Films with (001) faces: locating a target band gap

Among 9 films with (001) faces, which has a band gap of 2.008 eV, within 0.080 eV? We calculate the band gap for one candidate after another with r2SCAN+D4 in the unnamed plane-wave code.

For each candidate, the mean nearest-neighbour distance from earlier calculations is:

```
candidate        crystal structure    film  mean nearest-neighbour distance (Å)
In(001)                        fcc   9.2 Å                                3.307
Al(001)                        fcc   6.0 Å                                2.812
Al2Ga2SiO8(001)               C2/m  14.9 Å                                1.773
LaSb(001)                rock salt   6.5 Å                                3.206
Sr2NF(001)                   Fd-3m  10.6 Å                                2.541
Th2CeO6(001)                  Immm  17.5 Å                                2.336
ZnSb2(001)                    Pa-3   9.8 Å                                2.689
Sr3SiO(001)                   Pnma   3.5 Å                                2.573
SrSi2(001)                  P4_332   9.7 Å                                2.635
```

For films with (001) faces, earlier results indicate that the band gap is mostly smaller where the mean nearest-neighbour distance is larger. The choice of candidates follows this trend. For In(001), the first candidate, the calculation gives 0.000 eV. This is too low, so a crystal with a smaller mean nearest-neighbour distance is tried next: Th2CeO6(001), whose mean nearest-neighbour distance is 2.336 Å. It gives 1.982 eV. The search therefore ends with this crystal.